The search concerned HfSe2 (CdI2 type): at which strain along [11-20] under uniaxial stress would its minimum direct gap be 1.285 eV, within 0.008 eV? It was carried out with rev-vdW-DF2 in Quantum ESPRESSO. Calculations could be performed at -1.5, -1, -0.5 and 0 %, and at these settings alone.

At 0 %, the first calculation yielded 1.451 eV.

The first run used the extreme setting at one end of the available range, and its value was already too high. Only settings on one side of it could therefore bring the value down, and the next run used −0.5 %, which gave 1.404 eV.

A linear estimate from the last two runs placed the target near −1.77 %. The run was made at the nearest available setting, −1.5 %, and gave 1.287 eV.

This result met the target of 1.285 eV within the tolerance, which ended the search after three runs.